Looking through films that contain gallium for the target electron affinity

Task: among 11 films that contain gallium, locate one whose electron affinity lies within 0.05 eV of 4.76 eV. Each candidate gets its own r2SCAN calculation in VASP. The structures come from an earlier relaxation with PBEsol, a different method from the one used here.

Below, the table gives each candidate with its band gap from earlier calculations.

```
candidate        crystal structure                    film  band gap (eV)
GaN(001)                 rock salt                  10.6 Å          0.348
Ga2PN(100)                  Pmn2_1                   7.0 Å          2.309
GaAlSb2(11-20)                P3m1                   8.7 Å          1.174
GaIn2As3(010)                   Cc                  12.6 Å          1.040
AlGaPN(11-20)                 P3m1                   5.2 Å          1.538
Al2Ga3P5(11-20)                R3m                   5.8 Å          0.659
Ga2In3AsP4(010)               Imm2                   4.1 Å          1.555
GaAlN2(11-20)                    –  8 Å, Ga at the surface          2.600
MgGaInO4(11-20)                R3m                   6.7 Å          2.324
AlGa4As5(100)                  I-4                  18.0 Å          0.979
Ga5SbAs4(11-20)                R3m                   6.1 Å          0.370
```

For films that contain gallium, earlier results link a larger band gap to a smaller electron affinity in most cases. That guides which candidate comes next.

1. We start with GaAlSb2(11-20) and get 3.95 eV.
2. Too low. We pick Ga5SbAs4(11-20) with a smaller band gap of 0.370 eV and obtain 4.74 eV.

The calculation for Ga5SbAs4(11-20) returns 4.74 eV, which meets the target after two runs.